Target: electron affinity of 4.863 eV, within 0.070 eV, among 13 films with (11-20) faces. Method LAK, program VASP 6.6.1, one candidate per run. The crystal structures had been relaxed beforehand with PBE.

The table below lists the band gap for each candidate, as obtained in earlier calculations.

| candidate | crystal structure | film | band gap (eV) |
|---|---|---|---|
| AlInP2(11-20) | R3m | 6.1 Å | 1.04 |
| Al4InAs2P3(11-20) | R3m | 6.0 Å | 0.88 |
| Pb2SeS(11-20) | R-3m | 4.3 Å | 1.97 |
| AlInAsP(11-20) | R3m | 8.2 Å | 1.84 |
| AlN(11-20) | wurtzite | 9.4 Å | 3.53 |
| TlBiSe2(11-20) | R-3m | 10.8 Å | 0.40 |
| B2PN(11-20) | R3m | 7.3 Å | 0.72 |
| ScAl2InN4(11-20) | R-3m | 6.2 Å | 0.38 |
| InN(11-20) | wurtzite | 9.0 Å | 0.67 |
| SnPb2Se2S(11-20) | P3m1 | 8.6 Å | 1.31 |
| Al5B5Sb2As8(11-20) | – | 9 Å, Sb at the surface | 0.77 |
| Al2GaSb3(11-20) | P3m1 | 8.8 Å | 1.08 |
| In2PN(11-20) | P3m1 | 5.8 Å | 0.82 |

In earlier results for films with (11-20) faces, the electron affinity is mostly smaller where the band gap is larger. This was taken as a guide for the search among films with (11-20) faces.

1. AlN(11-20) is calculated first: 2.578 eV.
2. Too low. Next is Al4InAs2P3(11-20), whose band gap is smaller (0.88 eV). Result: 4.845 eV.

With this result the search ends, since this crystal is the one being looked for.